Here the question is which of 14 crystals of two elements reaches a maximum zone-centre phonon frequency without LO shift of 140.39 cm⁻¹, give or take 20.00 cm⁻¹. The maximum zone-centre phonon frequency without LO shift is computed for one candidate at a time, with PBE+D3(BJ) in Quantum ESPRESSO.

The mean nearest-neighbour distance of each candidate is known from earlier calculations and is listed in the table below.

```
candidate,structure,mean nearest-neighbour distance (Å)
CsF,rock salt,3.02
BiI3,P-31m,3.09
Sb2Te3,R-3m,3.04
K2S,antifluorite,3.18
SnF4,I4/mmm,1.97
PbF4,I4/mmm,2.06
CdS,zinc blende,2.54
CdI2,R-3m,3.00
BeCl2,Ibam,2.03
AuI,P4_2/ncm,2.64
CdCl2,fluorite,2.82
MgF2,CdI2 type,2.02
InTe,R3m,2.82
InSe,R3m,2.66
```

We can use a trend from earlier results for crystals of two elements: those with a larger mean nearest-neighbour distance mostly show a lower maximum zone-centre phonon frequency without LO shift. The first candidate is BeCl2, and its maximum zone-centre phonon frequency without LO shift comes out as 688.96 cm⁻¹. Because the last result is too high, the next choice is BiI3, a crystal with a larger mean nearest-neighbour distance (3.09 Å). It gives 139.71 cm⁻¹. This matches the target of 140.39 cm⁻¹ within the tolerance, so this crystal is the one we were looking for, found after two runs.